This search addresses the biaxial strain in the (010) plane at which YScAlN3 (Imm2) attains a band gap of 0.460 eV (tolerance 0.006 eV), using SIESTA at the PBE+SOC level. All calculations were carried out on structures previously relaxed with PBEsol. The search was confined to the discrete settings -3, -2, -1 and 0 %.

The first run, at −3 %, gives 0.393 eV.

The value from the first run at an extreme setting was found to be too low, which left settings on one side only. −2 % was taken next and gave 0.457 eV. The result falls within the tolerance, and the search was terminated at this point.